### The thickness of a film with (110) faces at which Ti2N2O (Cmc2_1) reaches a given ionisation energy

The question here is what thickness of a film with (110) faces brings the ionisation energy of Ti2N2O (Cmc2_1) to 4.59 eV, within 0.01 eV. Runs with PBE in CP2K are used to find it. The geometries were not relaxed with the method used for the values here, but with PBEsol. The data set contains runs for 5.1, 10.3, 15.4 and 20.5 Å, and for no other settings.

The first setting tried is 10.3 Å, and the result is 4.67 eV. The value is above the target, and a single run does not show the direction to take. A second run at 20.5 Å gives 4.59 eV. That lies close enough to the target of 4.59 eV, so no further runs are needed.